At what biaxial strain in the (110) plane does CaTl2Si2 (P4mm) reach an in-plane stress of -0.628 GPa, within 0.060 GPa? I worked it out with PBE calculations in GPAW. Runs are only possible at -1, -0.5, +0.5 and +1 %, so I'll stick to those.

My first run was at +1 %, which gives 0.576 GPa. At this point the value is too high. Since more stretching needs more tensile stress, I moved to -0.5 %, which gave -0.309 GPa. The straight line through the last two results hits the target around -1.04 %. The closest setting is -1 %, and that gives -0.628 GPa. This is close enough to -0.628 GPa, so no further runs were needed.

To sum up, here is each run in the sequence I carried them out:

\begin{tabular}{lr}
\hline
strain (\%) & in-plane stress (GPa) \\
\hline
1 & 0.576 \\
-0.5 & -0.309 \\
-1 & -0.628 \\
\hline
\end{tabular}